Finding the pressure at which TiS2 (R-3m) reaches a target density

To determine at which pressure the density of TiS2 (R-3m) comes to 3.00 g/cm³ (within 0.02 g/cm³), we performed a series of rev-vdW-DF2 calculations with Quantum ESPRESSO 7.5. Runs can be carried out only at 0, 1, 2, 3 and 4 GPa, with no intermediate settings.

We began at 1 GPa, which yields 3.09 g/cm³.

With the current value too high, the choice of the next setting follows from the fact that pressure raises the density. Accordingly, 0 GPa is calculated next and yields 3.00 g/cm³.

This agrees with the target of 3.00 g/cm³ within the tolerance, and the search therefore ends here.